**Finding the biaxial strain in the (10-10) plane that gives GaCuO2 (R-3m) the wanted band gap**

Calculations with VASP at the PBEsol level are employed to determine the biaxial strain in the (10-10) plane at which the band gap of GaCuO2 (R-3m) equals 0.813 eV within 0.008 eV. Because runs can be performed only at -0.5, 0, +0.5 and +1 %, the discussion that follows is confined to these settings.

The first run, at +0.5 %, gives 0.871 eV. Being too high, the value calls for a second run to find the direction, and at -0.5 % this yields 0.974 eV. On a linear estimate the target lies at about +1.06 %, and at +1 %, the nearest setting available, one obtains 0.813 eV. As this result falls within the tolerance around the target of 0.813 eV, the search stopped at this point.